**Setting the minimum direct gap of SiC (P6_3mc) by adjustment of the biaxial strain in the (0001) plane**

The question is at which biaxial strain in the (0001) plane the minimum direct gap of SiC (P6_3mc) reaches 3.099 eV, to within 0.010 eV. Calculations with FLEUR at the PBEsol level are used to answer it. Structural relaxation had been carried out in advance with PBE. Calculations are, however, available only at 0, +1.5, +3 and +4.5 %, so the answer must be drawn from these settings alone.

A first calculation at 0 % produces 3.236 eV. At the extreme setting tried first, the value came out too high. This leaves only the settings on one side of it, and of these +1.5 % is the next to be tried, yielding 3.232 eV. The last step went in the right direction but not far enough, so the next run is at +3 %, further on. It gives 3.096 eV. As this is within the tolerance of the target, the search is complete, having required three runs in all. The runs, interpolated, suggest that 3.099 eV itself corresponds to approximately +2.97 %.